Shear strain between [0001] and [11-20] as a control on the band gap of Se (P3_121)

Using PBE+D3(BJ) in ABINIT, the shear strain between [0001] and [11-20] is varied until the band gap of Se (P3_121) lies within 0.01 eV of 0.40 eV. Runs are possible at 0, +1.2, +2.4 and +3.6 % only, so the answer has to be one of these settings.

With the setting at 0 %, the first result is 0.45 eV. A value above the target came from the very first run, which used an extreme setting. Only the settings on the opposite side are left, and +2.4 % is tried next, giving 0.40 eV. With this value inside the tolerance, the search stops after two runs.